At which strain along [001] under uniaxial stress does the density of Sr3HfTiO7 (I4mm) reach 6.138 g/cm³, within 0.005 g/cm³? We answer this with PBEsol calculations in VASP. In this exercise, calculations are limited to -1.5, -0.75, 0, +0.75 and +1.5 %.

We start at 0 % and get 6.085 g/cm³. We move to -0.75 %, since the value so far is too low and stretching a crystal usually lowers its density. This run gives 6.110 g/cm³. Drawing a straight line through the last two results, we expect the target at about -1.59 %. We run at the closest available setting, -1.5 %, and get 6.136 g/cm³. We are within the tolerance now, so the search stops here after three runs.